Which share of O replaced by Se gives CaO (rock salt) the wanted Debye temperature

Runs with PBEsol in Quantum ESPRESSO were used to locate the share of O replaced by Se at which the Debye temperature of CaO (rock salt) equals 667.6 K to within 20.0 K. Only 0, 25, 75 and 100 % are available as settings for the runs.

The first run, at 100 %, gives 335.3 K. The opening run was at the limit of the settings and gave too low a value. All other settings are therefore on the same side, and 75 % came next. It returned 375.8 K. The change was in the right direction but fell short, so I continued to 25 %, which gives 520.6 K. The last step went the right way but not far enough, so the next run is at 0 %, further along. It gives 667.4 K. That meets the target within the tolerance, and the search ends there.

The table below lists every run from the steps above in chronological order.

```json
[
  {"share replaced (%)": 100, "elastic Debye temperature (K)": 335.3},
  {"share replaced (%)": 75, "elastic Debye temperature (K)": 375.8},
  {"share replaced (%)": 25, "elastic Debye temperature (K)": 520.6},
  {"share replaced (%)": 0, "elastic Debye temperature (K)": 667.4}
]
```